The search covers 10 crystals of space group C2/m for a minimum direct gap of 2.781 eV ± 0.100 eV. Each candidate is calculated separately with HSE06@PBE in GPAW. The calculations used structures previously relaxed with PBEsol.

The candidates, with their known mean atomic mass:

| candidate | mean atomic mass (u) |
|---|---|
| CdSiO3 | 38 |
| GaInSe3 | 84 |
| Li2TaNbO6 | 38 |
| CdSn2PbS4 | 86 |
| Si4Ge | 37 |
| AgPS3 | 47 |
| YAlN2 | 36 |
| Ga4GeO8 | 37 |
| Cd2Sn3O8 | 55 |
| Mg2ZnCdS4 | 44 |

Earlier results for crystals of space group C2/m mostly pair a higher mean atomic mass with a smaller minimum direct gap. The next candidate is chosen on that basis.

The first candidate is CdSn2PbS4, with a minimum direct gap of 1.147 eV.

The result is below target. Next is Cd2Sn3O8, with a lower mean atomic mass of 55 u, giving 2.756 eV.

Cd2Sn3O8 gives 2.756 eV, which meets 2.781 eV. Total: two runs.